**Screening crystals of three elements for a set minimum direct gap**

Among 8 crystals of three elements, we are looking for one whose minimum direct gap is 1.8 eV, to within 0.1 eV. Each candidate is calculated in turn with AK13 in VASP 6.6.1. For the geometry, we relied on structures that had already been relaxed with r2SCAN.

The mean atomic mass of the candidates is already available and is listed here.

| candidate | structure | mean atomic mass (u) |
|---|---|---|
| NbRuP | half-Heusler | 75.0 |
| NbRuAs | half-Heusler | 89.6 |
| NbRuSb | half-Heusler | 105.2 |
| NbRuBi | half-Heusler | 134.3 |
| Ca2MgO3 | P-3m1 | 25.4 |
| Ge3SnO8 | Pmmm | 38.7 |
| CaSnO3 | R-3 | 41.4 |
| Ga3B2As5 | R3m | 60.5 |

For crystals of three elements, earlier results point to an opposite trend: a higher mean atomic mass mostly means a smaller minimum direct gap. That trend guides our choice. First up is Ge3SnO8. Its minimum direct gap is 2.1 eV. Too high. The next candidate should have a higher mean atomic mass, so we pick CaSnO3, with 41.4 u, and get 4.7 eV. CaSnO3 did not behave as the rule of thumb suggested: its result moved away from the target. So the mean atomic mass is not the whole story, and we keep searching. We are too high, which points to a crystal with a higher mean atomic mass. With 105.2 u, NbRuSb fits, and it gives 1.6 eV. A linear estimate from the last two results suggests a mean atomic mass of roughly 101.1 u. NbRuAs, with 89.6 u, is the nearest candidate left, and its result is 1.8 eV. This is the crystal we were looking for.